Target: a mean nearest-neighbour distance of 2.719 Å, give or take 0.040 Å. Candidates: 12 crystals that contain tin. Method: LDA in VASP, one crystal per run. The mean atomic mass of every candidate is already known:

```
candidate           mean atomic mass (u)
InAgSn (Cm)                          114
SnC (rock salt)                       65
PtSn2 (fluorite)                     144
Si3SnO8 (Cmmm)                        28
CuAg5Sn6 (P-3m1)                     110
Ti3SnO8 (C222)                        33
Si3Sn2C (P3m1)                        56
Si5GeSn2 (Pm)                         56
AgAu3Sn4 (R3)                        147
Sr2HfSnO6 (P4/mmm)                    57
HfSnS3 (Pnma)                         79
SnBi2Te4 (I-4m2)                     150
```

Earlier results for crystals that contain tin show that those with a higher mean atomic mass mostly have a larger mean nearest-neighbour distance. That guides the choice here.

HfSnS3 first. Its mean nearest-neighbour distance is 2.518 Å. Too low, so we go to a higher mean atomic mass: InAgSn (114 u), which gives 2.812 Å. Join the last two results with a straight line and the target falls at a mean atomic mass near 103 u. We take CuAg5Sn6, with 110 u, and get 2.716 Å. So this is the crystal we were looking for.